### Search among crystals that contain sulfur for a crystal with a given mean nearest-neighbour distance

The aim is to find, among 11 crystals that contain sulfur, a crystal whose mean nearest-neighbour distance is within 0.0100 Å of 2.3654 Å. Each candidate is calculated in turn with PET-OMat-S+D3(BJ) in UPET.

The mean atomic mass of each candidate is already known:

| candidate | mean atomic mass (u) |
|---|---|
| GeS2 (P4_2/nmc) | 46 |
| HfTiSe2S2 (P3m1) | 75 |
| Al8Se5S3 (Pm) | 44 |
| Cd2SeS (I-42d) | 84 |
| GaIn3Te2S2 (P3m1) | 92 |
| W4SeS7 (Cm) | 87 |
| Zn3Cd2S5 (R3m) | 58 |
| CdSnS2 (R3m) | 74 |
| P2TeSeS (C2/m) | 60 |
| Sb4Te5S (Pm) | 116 |
| W2SeS3 (P2_1/m) | 90 |

Previous results for crystals that contain sulfur link a higher mean atomic mass mostly to a larger mean nearest-neighbour distance, and the choice is based on this. We start with GeS2, whose mean nearest-neighbour distance comes out as 2.2482 Å. Too low. The next candidate has a higher mean atomic mass: Zn3Cd2S5, at 58 u, gives 2.3677 Å. This result is within tolerance of the target, so this is the crystal sought.